# Exercise: adjusting the biaxial strain in the (10-10) plane to set the mean nearest-neighbour distance of GaN (wurtzite)

For GaN (wurtzite), which biaxial strain in the (10-10) plane gives a mean nearest-neighbour distance of 1.9489 Å, to within 0.0005 Å? Calculations with PBE0, run in the unnamed plane-wave code, will tell us. The set of available settings is limited to 0, +1, +2 and +3 %.

Starting at 0 %, we obtain 1.9449 Å. At this stage the value is too low. We know that stretching a crystal usually moves its atoms apart, so we move to +2 % and obtain 1.9520 Å. A straight line through the last two runs reaches the target at about +1.1 %. The nearest available setting is +1 %, which gives 1.9487 Å. The target of 1.9489 Å is met within the tolerance, and the search ends here.